Matching a target band gap within crystals of space group P3m1

This section identifies a crystal among 11 crystals of space group P3m1 whose band gap equals 0.635 eV within 0.060 eV. Each candidate is calculated in turn with PBEsol in FLEUR. All calculations use structures that we first relax with PBE. For every candidate, the mean atomic mass is already known and appears in the table below.

```
candidate	mean atomic mass (u)
ZnPb2Te2S	128
HgPbTeSe	154
TaNbN2	75
Na3Li3As2	30
AlGa5P6	47
Cd2Hg2TeS3	106
CdHgTeSe	130
Al2GaAs2P	51
Ga2CO	42
ZnBeO2	27
Al2GaAsP2	43
```

The choice of candidates follows a trend seen in earlier results for crystals of space group P3m1. In these, a higher mean atomic mass usually comes with a smaller band gap. We start with CdHgTeSe and obtain a band gap of 0.000 eV. A lower mean atomic mass should raise the result, so we calculate Cd2Hg2TeS3, with 106 u, and find 0.000 eV. This is too low, so we turn to a crystal with a lower mean atomic mass: TaNbN2, with a mean atomic mass of 75 u, gives 0.000 eV. Since the result is too low, the next candidate has a lower mean atomic mass. Na3Li3As2 (30 u) gives 0.616 eV. With this result inside the tolerance, the search identifies this crystal and concludes after four runs.